Using VASP with PBE, ionisation energy is calculated candidate by candidate to find which of 9 single layers that contain chlorine reaches 7.115 eV within 0.060 eV. From earlier calculations, the band gap of every candidate is already known and is given in the following table.

```json
[
  {"candidate": "Mg2ZnCl6", "band gap (eV)": 4.75},
  {"candidate": "LiScCl4", "band gap (eV)": 3.12},
  {"candidate": "MgZnCd2Cl8", "band gap (eV)": 4.09},
  {"candidate": "MgMnCl4", "band gap (eV)": 2.01},
  {"candidate": "Cd2Br3Cl", "band gap (eV)": 3.26},
  {"candidate": "Hg2Br3Cl", "band gap (eV)": 2.96},
  {"candidate": "YCl3", "band gap (eV)": 5.12},
  {"candidate": "MnCl2", "band gap (eV)": 1.80},
  {"candidate": "Mg2Br3Cl", "band gap (eV)": 4.83}
]
```

Within single layers that contain chlorine, previous results link a larger band gap mostly to a higher ionisation energy. The next candidate is chosen with this in mind.

The calculation for Cd2Br3Cl comes first and returns 7.338 eV. A smaller band gap is needed, and Hg2Br3Cl (2.96 eV) is calculated next, returning 7.301 eV. Since the value is too high, MgMnCl4 is tried next, having a smaller band gap of 2.01 eV. It yields 6.415 eV. Combining the completed calculations with the search criterion places the band gap of the sought crystal between 2.01 eV and 2.96 eV. None of the untested candidates lies within this window. Among the crystals computed so far, Hg2Br3Cl came closest, with 7.301 eV.